### Which of the films that contain lithium has the ionisation energy we want?

Our task is to find, among 14 films that contain lithium, a crystal whose ionisation energy is 6.640 eV, within 0.100 eV. We use HSE06@PBE in GPAW and calculate one candidate after another. Before these calculations, the crystal structures had been relaxed with a different method, PBEsol. Here is the band gap for each candidate, as found in earlier calculations:

| candidate | crystal structure | film | band gap (eV) |
|---|---|---|---|
| LiBeBO3(010) | P-1 | 4.0 Å | 6.0 |
| Na3Li2Cl5(001) | – | 14 Å, Li at the surface | 6.3 |
| LiInS2(11-20) | – | 8 Å, S at the surface | 3.5 |
| LiZnN(110) | half-Heusler | 8.6 Å | 1.7 |
| NaLiCl2(11-20) | R-3m | 9.4 Å | 5.9 |
| Li4PC2N3(110) | Amm2 | 8.0 Å | 4.0 |
| LiGaO2(001) | P4_12_12 | 9.6 Å | 4.4 |
| LiAgTe(110) | half-Heusler | 11.5 Å | 2.0 |
| LiLa2TaO6(010) | P2_1/c | 11.5 Å | 5.2 |
| Li2SnN2(10-11) | P-3m1 | 7.5 Å | 1.9 |
| LiSbTe2(11-20) | P-3m1 | 4.3 Å | 1.4 |
| LiI(110) | rock salt | 8.4 Å | 4.6 |
| LiInO2(100) | I4_1/amd | 6.5 Å | 3.2 |
| LiAuF6(10-10) | R-3 | 4.3 Å | 2.4 |

Here is a helpful pattern from earlier results: among films that contain lithium, the band gap and the ionisation energy mostly rise together. So we let the band gap guide our choice.

1. We start with Na3Li2Cl5(001). Its ionisation energy comes out as 8.159 eV.
2. Since the result is too high, the next candidate should have a smaller band gap. We take LiGaO2(001) (4.4 eV) and get 7.701 eV.
3. We are above the target, which points to a smaller band gap. The next candidate is LiInS2(11-20), with a band gap of 3.5 eV, and it gives 7.080 eV.
4. With a straight line through the last two results, the target should be at a band gap of about 2.9 eV. Nearest to that among the rest is LiInO2(100), at 3.2 eV, which gives 6.575 eV.

This crystal matches the target of 6.640 eV, so we are done after four runs.